Among crystals that contain gallium, one with the right elastic constant C11

The goal is a crystal with an elastic constant C11 of 189.18 GPa, within 4.00 GPa, from a pool of 12 crystals that contain gallium. Calculations with PET-MAD-S 1.6, run in UPET, check the candidates one by one.

Each candidate's formation energy has been calculated before. The values are as follows.

```
candidate,structure,formation energy (eV/atom)
LiGa2,fluorite,0.018
GaCuS2,I-42d,-0.740
Ga2InAsP2,P3m1,-0.402
Y3GaP4,Pm-3m,-1.301
AlGa5InSb7,R3m,-0.231
AlGaInAs3,P3m1,-0.445
YSc2GaN4,R3m,-1.602
GaIn5SbAs5,P3m1,-0.327
AlGa3SbP5,R3m,-0.329
AlGa2In2As5,R3m,-0.427
Ga2SbAs,R3m,-0.311
Ga2BP3,P3m1,-0.295
```

A pattern from earlier results for crystals that contain gallium helps here: those whose formation energy is higher mostly have an elastic constant C11 that is lower.

The search starts with LiGa2, whose elastic constant C11 turns out to be 49.56 GPa.

The value falls short, which calls for a lower formation energy. Next comes GaCuS2, with -0.740 eV/atom, and it yields 104.57 GPa.

Since the result is too low, the search turns to Y3GaP4, whose formation energy is lower at -1.301 eV/atom. Its result is 188.13 GPa.

This is the crystal the search was looking for, found after three runs.